Target for this search: a density of 5.08 g/cm³ for Sc2AlGaN4 (R3m), within 0.01 g/cm³, set by choosing the pressure. The runs are done with PET-OMat-S in UPET. For now, the runs are limited to the settings 0, 3, 6 and 9 GPa.

At 0 GPa, the first result is 4.88 g/cm³. At present the value is too low. Physics tells us that pressure raises the density, so 6 GPa comes next. Its result is 5.02 g/cm³.

Following a linear estimate from the last two results, the target lies near 8.6 GPa, so the next run is at 9 GPa. It gives 5.08 g/cm³. That is close enough to 5.08 g/cm³, and the search stops after three runs.